At which biaxial strain in its plane would the minimum direct gap of WSe2 (single layer) come to 2.198 eV, within 0.020 eV? We answered this with HSE06@PBE runs in GPAW. Structural relaxation had been done separately, with PBE. The available runs covered -1, 0, +1 and +2 % and no other settings.

A first run at 0 % gave 2.056 eV. The result fell short of the target. To find the direction, a second run followed at +2 %, which gave 1.782 eV. A straight line through the last two runs reached the target at about -1.0 %. The nearest available setting was -1 %, which gave 2.212 eV. This met the target of 2.198 eV within the tolerance after three runs in total.

For reference, the table gives every run in the order it was made.

```
strain (%)  minimum direct gap (eV)
0                             2.056
2                             1.782
-1                            2.212
```